Using LAMMPS with EAM, we search for the biaxial strain in the (100) plane at which the volume per atom of Co2NiPt (Amm2) comes to 11.41 Å³ within 0.03 Å³. Runs are only possible at the following settings: -4.5, -3, -1.5 and 0 %.

The first run, at -4.5 %, gives 11.03 Å³.

So far the value is too low. Since stretching a crystal usually gives it more volume, the next run moves to the side that this points to, with -1.5 %, and gives 11.43 Å³.

This is close enough to the target of 11.41 Å³, within the tolerance, and the search ends after two runs.